The question here is which of 12 crystals that contain manganese has a volume per atom of 10.9 Å³, within 0.5 Å³. The volume per atom is calculated with PBE in VASP, one candidate at a time.

The mean atomic mass of each candidate is already known and is listed below.

\begin{tabular}{lrr}
\hline
candidate & structure & mean atomic mass (u) \\
\hline
MnSi & NiAs type & 41.5 \\
Mn2Zn & antifluorite & 58.4 \\
Zr3Mn & Cu3Au type & 82.2 \\
MnGa3 & Fm-3m & 66.0 \\
Mn3AlN & Cmmm & 41.2 \\
MnH4 & Im-3m & 11.8 \\
MgMnSi2N4 & P2\_1 & 23.9 \\
MnBr2 & fluorite & 71.6 \\
MnCd2 & fluorite & 93.3 \\
Lu2MnBr & P-6m2 & 121.2 \\
MnF2 & P6/mmm & 31.0 \\
MnSi & rock salt & 41.5 \\
\hline
\end{tabular}

The choice is guided by a trend seen in earlier results for crystals that contain manganese: a higher mean atomic mass mostly comes with a larger volume per atom.

A first calculation for MnBr2 yields a volume per atom of 26.1 Å³.

Since the result is too high, we move to MnH4, whose mean atomic mass of 11.8 u is lower. Its result is 6.5 Å³.

Joining the two most recent results by a straight line, the target should lie at a mean atomic mass of roughly 25.2 u. We therefore try MgMnSi2N4 (23.9 u) and obtain 10.9 Å³.

It matches the target of 10.9 Å³, and the search stops with this crystal.